### Target transverse speed of sound among crystals of three elements

This search goes through 10 crystals of three elements to find a transverse speed of sound of 2.280 km/s within 0.070 km/s. The calculations use MACE-MPA-0 in MACE, one candidate at a time.

Previous calculations give the volume per atom of all candidates. They are shown in the following table.

| candidate | structure | volume per atom (Å³) |
|---|---|---|
| Fe2CoNi9 | Cmmm | 11.1 |
| ZrHf3Al12 | Amm2 | 17.0 |
| B7Sb3P4 | R3m | 14.6 |
| AgAu2Pt | P2/m | 17.3 |
| CaNi3C | Pm-3m | 12.4 |
| Ir4SiGe | R-3m | 15.6 |
| Al2GaAs3 | Cm | 23.5 |
| WMo2N3 | Cmc2_1 | 9.9 |
| HfTaC2 | P4/mmm | 11.8 |
| NiIrGe2 | Pmc2_1 | 14.8 |

Earlier results for crystals of three elements show that those with a larger volume per atom mostly have a lower transverse speed of sound. This guides the choice among the candidates.

The search starts with WMo2N3, which gives 4.336 km/s.

Since the value is too high, AgAu2Pt is taken next for its larger volume per atom of 17.3 Å³. The result is 1.436 km/s.

A linear estimate from the last two results places the target near a volume per atom of 15.1 Å³. The closest remaining candidate is NiIrGe2, at 14.8 Å³, which gives 2.365 km/s.

This result is too high, so the next candidate should have a larger volume per atom. It is Ir4SiGe, with a volume per atom of 15.6 Å³, and gives 2.264 km/s.

This crystal is the one that was sought. Its value matches the target of 2.280 km/s within the tolerance.